We want to know at which strain along [110] under uniaxial stress the mean nearest-neighbour distance of RbCl (CsCl type) reaches 3.339 Å, within 0.002 Å. We answer this with PBEsol calculations in VASP 6.6.1. Runs are available at 0, +1.2, +2.4 and +3.6 % and at no other settings.

Starting at +1.2 %, we get a result of 3.353 Å.

The result is too high, but a single run says nothing about which way to go. A second run at 0 % gives 3.367 Å.

The linear estimate from the last two runs is about +2.4 %. The nearest setting we can use is +2.4 %, and it gives 3.340 Å.

That is within the tolerance, and the search stops here, after three runs in total.